I wanted to find, among 10 films that contain zinc, one with a surface energy of 0.368 J/m² give or take 0.020 J/m². Each candidate was calculated in turn with PBE in Quantum ESPRESSO. I collected the mean nearest-neighbour distance of the candidates from earlier calculations in this table:

| candidate | crystal structure | film | mean nearest-neighbour distance (Å) |
|---|---|---|---|
| MgZnCdO3(11-20) | P3m1 | 10.1 Å | 1.99 |
| Ba2ZnMoO6(110) | Fm-3m | 11.6 Å | 2.10 |
| Zn2SeS(11-20) | P3m1 | 7.9 Å | 2.33 |
| MgZnO2(11-20) | P3m1 | 9.9 Å | 1.95 |
| Zn5Se2S3(11-20) | R3m | 5.9 Å | 2.33 |
| Zn4CdS5(100) | I-4m2 | 7.8 Å | 2.33 |
| ZnCdTe2(100) | Pmn2_1 | 4.5 Å | 2.65 |
| MgZnCdTe3(11-20) | P3m1 | 9.1 Å | 2.71 |
| ZnCdBrN(11-20) | R3m | 3.5 Å | 2.18 |
| Zn5TeS4(100) | I-4m2 | 7.9 Å | 2.34 |

In earlier results for films that contain zinc, the ones with a larger mean nearest-neighbour distance mostly had a lower surface energy, which is what I used here.

The first run, on MgZnCdO3(11-20), gives 0.775 J/m². With the value too high, the next candidate is Zn5Se2S3(11-20), with a larger mean nearest-neighbour distance (2.33 Å). It yields 0.365 J/m². This is the one, and the search ends here.